At which biaxial strain in the (0001) plane does the in-plane stress of Zr2InC (P6_3/mmc) reach 3.64 GPa, within 0.90 GPa? This is answered by calculations with r2SCAN in VASP 6.6.1. Within this protocol, a run can be made at each of -3, -1.5, +1.5 and +3 %, and at no setting outside this list.

We begin at +3 %, which yields 8.00 GPa. So far the result is too high. It is known that more stretching needs more tensile stress. The search therefore continues with +1.5 %, and the calculation returns 4.24 GPa. The result lies close enough to the target of 3.64 GPa, and the search stops after two runs.